### Selecting from crystals that contain caesium a crystal with a wanted Young's modulus

Exercise: which of 10 crystals that contain caesium has a Young's modulus of 13.8 GPa, within 3.0 GPa? The Young's modulus is calculated with MACE-MPA-0 in MACE, one candidate at a time.

Start from volume per atom, known for each candidate from earlier calculations.

| candidate | volume per atom (Å³) |
|---|---|
| Cs4TiSnI12 (R-3m) | 47.527 |
| Cs2CoNiCl6 (P-3m1) | 28.408 |
| Cs2NbSbO6 (Fm-3m) | 14.532 |
| CsNiP3O9 (R3) | 16.575 |
| CsRbCl2O6 (R3m) | 21.034 |
| CsRbCl2 (P-3m1) | 39.953 |
| CsSnBr3 (cubic perovskite) | 40.758 |
| Cs4MnCoS4 (I222) | 33.182 |
| Cs4TeS (R-3m) | 52.376 |
| CsZn2 (cubic Laves) | 31.024 |

For crystals that contain caesium, earlier results show that those with a larger volume per atom mostly have a lower Young's modulus, so the choice follows volume per atom.

1. The first candidate is CsNiP3O9, with a Young's modulus of 74.0 GPa.
2. Too high, so the next pick has a larger volume per atom: Cs2CoNiCl6, 28.408 Å³, giving 18.3 GPa.
3. By a straight line through the last two points, the target needs a volume per atom near 29.364 Å³. CsZn2, with 31.024 Å³, is closest among the rest and yields 13.9 GPa.

Its value matches 13.8 GPa within the tolerance, so this is the crystal looked for.